### Memo: strain along [100] under uniaxial stress needed to reach a target volume per atom for Li5AgSO2 (P4/mmm)

Question: at which strain along [100] under uniaxial stress does the volume per atom of Li5AgSO2 (P4/mmm) reach 13.545 Å³, within 0.010 Å³? Calculations with optB88-vdW in SIESTA are used to answer it. Runs are available only at -1.5, -0.75, 0, +0.75 and +1.5 %.

First, at 0 %: 13.616 Å³. The value so far is too high. Since stretching a crystal usually gives it more volume, the next run moves to −0.75 %, which gives 13.549 Å³. This lies within tolerance of the target of 13.545 Å³, and the search ends after two runs.